At which thickness of a film with (010) faces does the work function of Sc3CoC4 (Immm) come to 3.87 eV, within 0.01 eV? Calculations with PBE in VASP 6.6.1 answer this. The structures used here come from an earlier relaxation with PBEsol. Runs are available only at the following settings: 4.3, 6.4, 8.6 and 10.7 Å.

The first calculation is done at 8.6 Å and comes out at 4.03 eV. The value is above the target, and a single run cannot tell the direction. A second run at 4.3 Å gives 4.17 eV. The result got further from the target, so the next try is at 10.7 Å, on the other side, with a result of 3.87 eV. That is within the tolerance, so the search ends here.